### Locating a target work function within films with (0001) faces

Among 11 films with (0001) faces, one with a work function of 2.930 eV, within 0.070 eV, is sought. The work function is calculated for one candidate at a time at the PBE level with VASP. Values of the mean nearest-neighbour distance from earlier calculations are given below for all candidates.

```
candidate       crystal structure                     film  mean nearest-neighbour distance (Å)
LuSc(0001)                      –  11 Å, Sc at the surface                               3.2381
Ag(0001)                      hcp                   14.4 Å                               2.9227
Rh(0001)                      hcp                   11.0 Å                               2.6730
Al3In(0001)              P6_3/mmc                   12.8 Å                               2.8702
Fe2Ni9Pt(0001)              P-3m1                   12.4 Å                               2.4994
TaSi2(0001)                P6_422                    4.4 Å                               2.5737
Ag3Au(0001)              P6_3/mmc                    9.6 Å                               2.9194
RuMo(0001)                      –   9 Å, Mo at the surface                               2.6438
Sm(0001)                     R-3m                    6.1 Å                               3.6732
Al2Tl3(0001)                    –  14 Å, Al at the surface                               3.1659
Ti(0001)                      hcp                    9.3 Å                               2.7384
```

The choice of candidates is guided by earlier results for films with (0001) faces, in which those with a larger mean nearest-neighbour distance mostly show a smaller work function.

The search begins with Rh(0001), for which a work function of 5.211 eV is calculated. The value exceeds the target, so a candidate with a larger mean nearest-neighbour distance is chosen. For Sm(0001) (3.6732 Å), 2.893 eV is obtained. This result is within the tolerance, so this crystal was identified as the one sought.